Hg5Te4S (Imm2): which share of Hg replaced by Cd gives a lattice parameter c of 6.4203 Å, to within 0.0020 Å? Calculations with PET-MAD-S 1.6 in UPET 0.3.1 should answer this. We are restricted to 0, 20, 60, 80 and 100 %. Any other setting cannot be run.

First run at 0 %: 6.4284 Å.

An end setting was used first and its value is too high. Only one side is left to search, and 20 % comes next, with 6.4217 Å. That meets the target of 6.4203 Å within tolerance. No further runs needed.